# Search over shear strain between [001] and [110] for a target maximum zone-centre phonon frequency without LO shift in SiC (zinc blende)

Calculations with PBEsol in VASP 6.6.1 serve to locate the shear strain between [001] and [110] at which SiC (zinc blende) reaches a maximum zone-centre phonon frequency without LO shift of 806.69 cm⁻¹, within 1.00 cm⁻¹. Only the settings 0, +1.8, +3.6 and +5.4 % were available for the runs.

The first run, at 0 %, gives 786.23 cm⁻¹.

With the first setting already at the limit of the range and its result too low, every remaining candidate lies on one side. Next in line is +3.6 %, with a result of 806.10 cm⁻¹. That result lies close enough to 806.69 cm⁻¹, so no further run is needed.